# Finding the right biaxial strain in the (001) plane for the density of CoSi2 (fluorite)

To find the biaxial strain in the (001) plane at which CoSi2 (fluorite) has a density of 4.95 g/cm³ (within 0.01 g/cm³), I did a series of rev-vdW-DF2 runs with CP2K. I should mention that I'm limited to -0.8, 0, +0.8 and +1.6 %, and runs at any other setting aren't possible.

To begin with I did a run at 0 % and got 4.98 g/cm³. So far the value had come out too high. As stretching a crystal usually lowers its density, the sensible next step was +0.8 %, and that run gave 4.95 g/cm³. That falls within the tolerance, so no further runs were needed.